For ZrC (rock salt), the question is which share of Zr replaced by Ta yields a lattice parameter a of 4.5072 Å within 0.0100 Å. Calculations with r2SCAN+D3(BJ)-ATM, carried out in the unnamed plane-wave code, provide the answer. No settings other than 0, 25, 50, 75 and 100 % were considered in the runs.

A first calculation at 25 % gives a value of 4.6301 Å. Being above the target, this result calls for a second run to fix the direction. At 50 %, the value is 4.5664 Å. Fitting a straight line to the last two results gives an estimate of about 73 %. The nearest available choice is 75 %, where the calculation returns 4.5077 Å. With the result now inside the tolerance, the search ends. It required three runs in all.